**Finding a crystal with a target volume per atom among crystals that contain manganese**

This search targets a volume per atom of 9.64 Å³ (within 0.30 Å³) among 15 crystals that contain manganese. I calculate candidates one by one with PBE+U in VASP. Each candidate's mean atomic mass is known in advance, as listed in the following table.

```
candidate            mean atomic mass (u)
La4Mn3O12 (R-3)                        48
Mn2SbO4 (P-1)                          42
Mn2Ag2O3 (P4_32_12)                    53
MnNiAgO4 (Imma)                        41
RbMnOF3 (Pbam)                         36
Mn8TlO13 (R-3)                         39
V6Mn2NiO18 (P-1)                       28
Sr5MnCo2O10 (Cm)                       43
Li2ZrMn3O8 (Cc)                        28
Cs2MnI6O18 (R-3)                       51
Li3Mn2IrO6 (C2/m)                      35
MnCr2O5 (Cmcm)                         30
Li4Mn2Cu2O7 (C2/m)                     25
Rb3MnFe2F9 (P4/mmm)                    40
Ba3NbMnO7 (Aea2)                       56
```

Since earlier results for crystals that contain manganese mostly pair a higher mean atomic mass with a larger volume per atom, I use the mean atomic mass to pick which candidate to try.

I start with Ba3NbMnO7, whose volume per atom comes out as 15.35 Å³.

The result exceeds the target. I therefore choose Li3Mn2IrO6, whose mean atomic mass is lower at 35 u, and obtain 9.80 Å³.

I therefore take this crystal as the one I was looking for, since its result meets the target within the tolerance. In total I made two runs.